The question was at which volume per atom the pressure of Sn (bcc) reached -1.7 GPa, within 0.6 GPa. We answered it with revPBE calculations in the unnamed plane-wave code. Runs were possible only at 24.8, 25.926, 27.054, 27.205, 29.308 and 31.562 Å³.

First we tried 27.205 Å³. That gave 1.6 GPa.

So far the result was too high. It is known that a smaller volume means a higher pressure. That pointed to 29.308 Å³ as the next setting. The run gave -1.3 GPa. That fell within the tolerance. No further run was needed.